**Target substitution energy within point defects in crystals that contain vanadium**

Using PBEsol in GPAW 26.7.0, candidates from 9 point defects in crystals that contain vanadium are calculated in turn to find a substitution energy of 1.74 eV, within 0.10 eV. From earlier calculations, distance to the site's neighbours for each candidate is as follows.

```
candidate  crystal structure                                                              defect  mean distance to neighbours (Å)
V2AlC               P6_3/mmc                                          Ga-doped, cell of 32 atoms                             2.79
HfVSi                 P4/nmm                                          Ge-doped, cell of 24 atoms                             2.65
ZrV2             cubic Laves                                          Ti-doped, cell of 24 atoms                             2.99
YVO4                I4_1/amd                                          Hf-doped, cell of 36 atoms                             1.93
VF2                 P4_2/mnm  H-doped, +0.5% biaxial strain in the (001) plane, cell of 24 atoms                             1.93
Ti3V2Si3            P6_3/mcm                                           W-doped, cell of 32 atoms                             2.56
TiVRuC                 P-3m1                                          Se-doped, cell of 32 atoms                             2.30
VCu3S4                 I-42m                                          Mo-doped, cell of 32 atoms                             2.24
Ti3VSi8                 C222                                          Ta-doped, cell of 24 atoms                             2.68
```

Among point defects in crystals that contain vanadium, a larger distance to the site's neighbours has mostly gone with a lower substitution energy in earlier results, so that guides which candidate to try.

First candidate: H-doped VF2, with a substitution energy of 4.05 eV. Since the value is too high, W-doped Ti3V2Si3 is tried next for its larger distance to the site's neighbours of 2.56 Å. It gives 0.59 eV. A straight line through the last two results puts the target at a distance to the site's neighbours of about 2.35 Å. Of those left, Se-doped TiVRuC comes nearest (2.30 Å) and gives 2.89 eV. W-doped Ti3V2Si3 gave the closest result, 0.59 eV. By the rule guiding the search and the results so far, the wanted crystal needs its distance to the site's neighbours between 2.30 Å and 2.56 Å. No untried candidate is in that window, so the search stops after three runs.